Among 9 crystals of space group C2/m, we looked for one with an effective electron mass of 0.573 mₑ, within 0.010 mₑ. The effective electron mass was calculated with PBE+U in SIESTA, candidate by candidate.

We started from earlier results. The table gives the band gap for each candidate.

| candidate | band gap (eV) |
|---|---|
| LaAl2Cu3O6 | 1.9 |
| Nb2O5 | 2.1 |
| ScInCu2O4 | 1.2 |
| La2YCu3O6 | 2.9 |
| ScAlCu2O4 | 2.1 |
| TaSbO5 | 1.1 |
| YAl2Cu3O6 | 1.9 |
| La2AlCu3O6 | 2.4 |
| Ca2ZrTiO6 | 3.0 |

The choice followed earlier results for crystals of space group C2/m. In these, the effective electron mass was mostly larger where the band gap was larger. A first calculation on TaSbO5 gave an effective electron mass of 0.396 mₑ. The value fell short, so we moved to a larger band gap. LaAl2Cu3O6, at 1.9 eV, gave 0.544 mₑ. That was too low. So a crystal with a larger band gap came next: ScAlCu2O4, with 2.1 eV. It gave 0.574 mₑ. That result lay within the tolerance. This was the crystal looked for, found after three runs.